Using PBE in Quantum ESPRESSO, we searched for the thickness of a film with (111) faces at which the mean nearest-neighbour distance of BaF2 (fluorite) equalled 2.691 Å within 0.002 Å. Calculations were limited to the settings 7.2, 10.8, 14.4 and 18 Å.

The search started with a run at 10.8 Å, which gave 2.682 Å.

Too low, but one run alone did not reveal which way to move. A run at 7.2 Å followed and gave 2.656 Å.

Since the last step had gone the wrong way, we tried 18 Å instead, which gave 2.691 Å.

The result was close enough to 2.691 Å, within the tolerance, and the search stopped here.